The question for Sb2AsPO10 (C2) is which strain along [001] under uniaxial stress puts its band gap at 2.262 eV, allowing 0.010 eV either way. We find out with PBE calculations in VASP 6.6.1. Only the settings -1.5, -0.75, 0, +0.75 and +1.5 % were available for the calculations.

At 0 %, the first calculation gives 2.131 eV.

The result falls short of the target, and one run gives no direction, so the next run is at −0.75 %. It gives 2.200 eV.

A linear estimate from the last two runs puts the target near −1.42 %, so we run at −1.5 %, the closest setting available, and get 2.264 eV.

That is close enough to the target of 2.262 eV, and the search stops after three runs.

The table below lists all the runs described above, in the order in which they were made.

```json
[
  {"strain (%)": 0, "band gap (eV)": 2.131},
  {"strain (%)": -0.75, "band gap (eV)": 2.200},
  {"strain (%)": -1.5, "band gap (eV)": 2.264}
]
```